We seek the biaxial strain in the (100) plane at which the volume per atom of Ti2SnPb3O9 (P4mm) comes to 13.18 Å³, within 0.03 Å³. Each run is a calculation with PBEsol in VASP. Calculations can be run only at the settings -2, -1, 0, +1 and +2 %.

Starting at −2 %, we obtain 12.58 Å³.
The current value is too low. Since stretching a crystal usually gives it more volume, the setting should move accordingly. The next run uses −1 %. Its value is 12.73 Å³.
A straight line through the last two runs reaches the target at about +2.0 %. The nearest available setting is +2 %, and it gives 13.19 Å³.
At +2 %, the value of 13.19 Å³ lies within the tolerance. The search ends after three runs.